**Locating a target Young's modulus among crystals of space group P4/mmm**

For a set of 12 crystals of space group P4/mmm, a candidate with a Young's modulus of 60 GPa, within 5 GPa, was sought. The calculations were performed with SevenNet and SevenNet-0, one candidate at a time. Earlier calculations provide the mean nearest-neighbour distance for every candidate. These values are given below.

| candidate | mean nearest-neighbour distance (Å) |
|---|---|
| CdPbSe2 | 3.00 |
| K2ZnCdF6 | 2.26 |
| KLaCd2O4 | 2.35 |
| Al2PdRu | 2.60 |
| LiAgO | 2.10 |
| Mn6GaCdC2 | 2.09 |
| Sr2NbRuO6 | 2.15 |
| Cd2Co6CN | 2.04 |
| Al2NiRu | 2.56 |
| CeLuSn6 | 3.27 |
| BaSnSO2 | 2.40 |
| ZrVN2 | 2.18 |

Among crystals of space group P4/mmm, a larger mean nearest-neighbour distance has been found in earlier results to go mostly with a lower Young's modulus, and the selection was guided accordingly.

The first candidate was LiAgO, for which a Young's modulus of 92 GPa was obtained. As the value was too high, KLaCd2O4 was taken next because of its larger mean nearest-neighbour distance of 2.35 Å. A value of 69 GPa was obtained. A straight line through the last two results put the target at a mean nearest-neighbour distance of about 2.45 Å. Of the candidates left, BaSnSO2 came nearest, at 2.40 Å, and gave 136 GPa. With BaSnSO2, the result departed from the target despite the rule of thumb, so the mean nearest-neighbour distance is evidently not decisive on its own. The search was then continued. Since the value exceeded the target, CdPbSe2, with a larger mean nearest-neighbour distance of 3.00 Å, was calculated next, yielding 62 GPa. With this value, the crystal sought was found, and no further candidates were examined.